The goal was to find, among 11 crystals of space group Cmm2 that contain molybdenum, a crystal with a density of 12.228 g/cm³, give or take 0.400 g/cm³. Candidates were calculated one by one with r2SCAN in VASP 6.6.1.

Each candidate's mean atomic mass was already available and is listed below.

| candidate | mean atomic mass (u) |
|---|---|
| Ta2MoO8 | 53.3 |
| Hf2WMoSi8 | 71.8 |
| V2MoO8 | 29.6 |
| NbW2Mo3 | 124.7 |
| TiTa3Mo4 | 121.8 |
| WMoSi2Ge2 | 80.2 |
| WMo | 139.9 |
| NbMo | 94.4 |
| Nb2MoO8 | 37.3 |
| Zr2V3W4Mo | 116.7 |
| W3Mo5 | 128.9 |

Previous calculations on crystals of space group Cmm2 that contain molybdenum had shown a tendency for the density to be higher when the mean atomic mass was higher. That tendency guided which candidate came next.

The calculation for NbMo, the first candidate, gave 9.388 g/cm³. That was too low, so the next candidate had a higher mean atomic mass: NbW2Mo3, with 124.7 u. It gave 12.856 g/cm³. A linear estimate from the last two results pointed to a mean atomic mass of roughly 119.2 u. The closest candidate left was Zr2V3W4Mo (116.7 u), which gave 12.051 g/cm³. That was close enough to 12.228 g/cm³, so this crystal was the one the search had been looking for. It took three runs.